## Which strain along [001] under uniaxial stress gives Al5GaN6 (Cm) the volume per atom we want

At what strain along [001] under uniaxial stress does the volume per atom of Al5GaN6 (Cm) come to 10.786 Å³ (within 0.006 Å³)? To find out, we ran PBE calculations in the unnamed code. Runs can only be done at the following settings: -2.4, -1.6, -0.8 and 0 %.

We start at 0 % and get 10.830 Å³. Running -1.6 % next gives 10.745 Å³. The choice of side comes from the fact that stretching a crystal usually gives it more volume, and the value before it was too high.

Drawing a straight line through the last two results puts the target near -0.83 %. We run the closest setting, -0.8 %, and get 10.787 Å³. The target of 10.786 Å³ is met within the tolerance, and the search ends here.